A value of the share of Ba replaced by Sr is sought for which BaClF (P4/nmm) has a lattice parameter c of 7.2819 Å, within 0.0100 Å. The lattice parameter c is calculated with PBE using Quantum ESPRESSO. Only the settings 0, 25, 50, 75 and 100 % can be used for runs.

At 50 %, a value of 7.1986 Å is obtained. The value is below the target, and the direction of change is not yet known, so 75 % is tried next. It gives 7.1308 Å. The last two runs, joined by a straight line, put the target at roughly 19 %. The run is made at 25 %, the nearest available setting, and gives 7.2766 Å. The result agrees with the target, 7.2819 Å, to within the tolerance. The search is therefore stopped.

All runs are summarised in the following table, in chronological order.

```
share replaced (%)   c (Å)
50                  7.1986
75                  7.1308
25                  7.2766
```